Among 10 crystals of three elements, we look for one with a volume per atom of 14.928 Å³ within 0.500 Å³. PET-MAD-S 1.6 calculations in UPET 0.3.1 handle one candidate after the other.

We already know the mean atomic mass of every candidate, as the following table shows.

| candidate | mean atomic mass (u) |
|---|---|
| WSiC2 (Pm) | 59.0 |
| LiNbO3 (R-3c) | 29.6 |
| SrMoO4 (I4_1/a) | 41.3 |
| Li3Os4Si3 (C2/m) | 86.6 |
| ZnHgP (half-Heusler) | 99.0 |
| Cd4HgTe5 (I-4) | 128.8 |
| Cu4IBr3 (P-43m) | 77.6 |
| TiSiC2 (R3m) | 25.0 |
| ZrTiN2 (R3m) | 41.8 |
| Ge2SnC3 (Cc) | 50.0 |

Earlier results for crystals of three elements show that those with a higher mean atomic mass mostly have a larger volume per atom. This guides the choice among the candidates. For ZnHgP, the first candidate, the calculation yields 20.370 Å³. That is too high, so the next candidate has a lower mean atomic mass: Cu4IBr3, at 77.6 u. It gives 23.707 Å³. The result for Cu4IBr3 moves away from the target, against the rule of thumb, so the mean atomic mass is not all that counts. Since the value is too high, we move to a lower mean atomic mass and calculate SrMoO4 (41.3 u), which yields 14.600 Å³. This crystal meets the target, and the search ends.